**Tuning the formation energy of Zn4TeS3 (Amm2) by share of Zn replaced by Mg**

At which share of Zn replaced by Mg does Zn4TeS3 (Amm2) have a formation energy of -0.7838 eV/atom, within 0.0300 eV/atom? We answer this question with MACE-MPA-0 calculations in MACE. Our runs are limited to the settings 0, 25, 50, 75 and 100 %.

The search starts at 75 %, where the result is -1.1220 eV/atom.

We are below the target but cannot yet tell which way to go, so we run at 100 % as well. This gives -1.2349 eV/atom.

A linear estimate from the last two points puts the target at about 0 %. The closest setting available is 0 %, and it yields -0.6747 eV/atom.

From a linear estimate based on the last two runs, we expect the target near 19 %. We run at 25 %, the closest available setting, and obtain -0.8442 eV/atom.

The target of -0.7838 eV/atom lies between the results for 0 % and 25 %, two neighbouring settings, but neither result falls within the tolerance. The closest is 25 %, with -0.8442 eV/atom. A straight line between the two results reaches the target at about 16 %.